To find which of 8 crystals of space group P3m1 that contain iodine has an elastic constant C33 of 50.5 GPa within 0.6 GPa, we run PBE+D3(BJ) calculations in GPAW, one candidate at a time.

The formation energy of every candidate is already known from earlier calculations. The table below collects these values.

| candidate | formation energy (eV/atom) |
|---|---|
| HfPI | −0.92 |
| MgCdPI | −0.49 |
| RhAsI | −0.28 |
| Be2SbI | 0.08 |
| HfAsI | −0.83 |
| ZrPI | −0.97 |
| Be2AsI | −0.16 |
| Be2PI | −0.26 |

The choice is guided by earlier results for crystals of space group P3m1 that contain iodine: those whose formation energy is higher mostly have an elastic constant C33 that is lower. First up is Be2SbI, which gives 35.4 GPa. That is too low, so we turn to a crystal with a lower formation energy: MgCdPI, whose formation energy is −0.49 eV/atom. It gives 31.0 GPa. Against the rule of thumb, the result for MgCdPI moved away from the target, so the formation energy is clearly not all that counts. The search continues. With the result below the target, we try HfPI, whose formation energy of −0.92 eV/atom is lower. Its result is 47.8 GPa. Too low, so a lower formation energy is called for. The next choice is ZrPI, at −0.97 eV/atom, and it yields 50.6 GPa. That settles it: this is the crystal the search set out to find.